Out of 10 crystals that contain gallium, we look for a crystal whose mean nearest-neighbour distance comes to 1.861 Å, allowing 0.040 Å. Its mean nearest-neighbour distance is computed candidate by candidate with MACE-MPA-0 in MACE.

Each candidate's mean atomic mass, known beforehand, appears in the table that follows.

```
candidate,mean atomic mass (u)
GaPN2O (Cm),29
GaInS3 (R32),56
Al4GaSb5 (R3m),79
Ga3As2P (Cc),65
LaGa2Rh3 (P6/mmm),98
GaIn2Sb3 (P3m1),111
ScGaIn2O6 (P-6m2),44
Lu2MgGa (Heusler),111
ScGaIn2N4 (I-4m2),50
Ga2O3 (C2/m),37
```

For crystals that contain gallium, earlier results suggest that the mean atomic mass and the mean nearest-neighbour distance tend to rise together: a higher mean atomic mass mostly comes with a larger mean nearest-neighbour distance. This guides the choice of candidates. Our first calculation is for ScGaIn2O6, and it returns a mean nearest-neighbour distance of 2.056 Å. Since the value lies above the target, we turn to a crystal with a lower mean atomic mass, namely GaPN2O with 29 u, and obtain 1.661 Å. From the last two points, a straight line reaches the target at a mean atomic mass of about 37 u. We therefore calculate Ga2O3, whose mean atomic mass of 37 u is closest, and obtain 1.886 Å. Because this result meets the target of 1.861 Å within the tolerance, this crystal is the one the search was after.